**Tuning the volume per atom of ZnTe (zinc blende) by strain along [110] under uniaxial stress**

We looked for the strain along [110] under uniaxial stress at which the volume per atom of ZnTe (zinc blende) comes to 28.08 Å³, allowing a tolerance of 0.03 Å³. Each run used PBEsol in VASP. Calculations are available only at the following settings: -2.4, -1.2, 0, +1.2 and +2.4 %.

At 0 %, the starting point, the result is 27.94 Å³.

The value so far is too low. Since stretching a crystal usually gives it more volume, the next setting to try is +1.2 %, which gives 28.08 Å³. This is within the tolerance of the target, so the search stops here after two runs.